The question taken up next concerns Nb2V2CN3 (Cm): which strain along [001] under uniaxial stress gives it a density of 7.09 g/cm³, to within 0.01 g/cm³? It is settled by calculations with PBE in the unnamed plane-wave code. Calculations are available at -3, -2, -1 and 0 % and at no other settings.

Starting at -2 % gives a value of 7.11 g/cm³.

With the current result too high, the next step follows from the fact that stretching a crystal usually lowers its density. That step is -1 %, and its value is 7.08 g/cm³.

The target of 7.09 g/cm³ is thereby met within the tolerance, after two runs in all.